Among 13 crystals that contain indium, the workflow searches for one with a maximum zone-centre phonon frequency without LO shift of 254 cm⁻¹ within 10 cm⁻¹. The maximum zone-centre phonon frequency without LO shift is obtained from rev-vdW-DF2 calculations in CP2K, one candidate at a time.

Before the search begins, the mean nearest-neighbour distance of each candidate is taken from earlier calculations and listed in the table that follows.

| candidate | structure | mean nearest-neighbour distance (Å) |
|---|---|---|
| ScInN2 | P3m1 | 2.12 |
| AlInP2 | P-4m2 | 2.44 |
| LiInTe2 | R3m | 2.75 |
| In2TeSe | R3m | 2.79 |
| LiInSeS | I2_12_12_1 | 2.48 |
| InAlN2 | R-3m | 2.16 |
| LiInTe2 | P-4m2 | 2.76 |
| ScInAsCl | R3m | 2.64 |
| In3SbAsP | Imm2 | 2.68 |
| AlIn2Sb3 | I-4m2 | 2.79 |
| GaIn3Sb4 | Amm2 | 2.80 |
| InAlSb2 | R3m | 2.74 |
| GaInSbAs | R3m | 2.66 |

The choice of candidates is guided by earlier results for crystals that contain indium: there, a larger mean nearest-neighbour distance mostly comes with a lower maximum zone-centre phonon frequency without LO shift. Starting with InAlN2, the calculated maximum zone-centre phonon frequency without LO shift is 592 cm⁻¹. The result is above the target. The search therefore moves to a crystal with a larger mean nearest-neighbour distance, GaIn3Sb4 (2.80 Å), which gives 248 cm⁻¹. With this result inside the tolerance, the crystal is identified, and the workflow stops after two runs.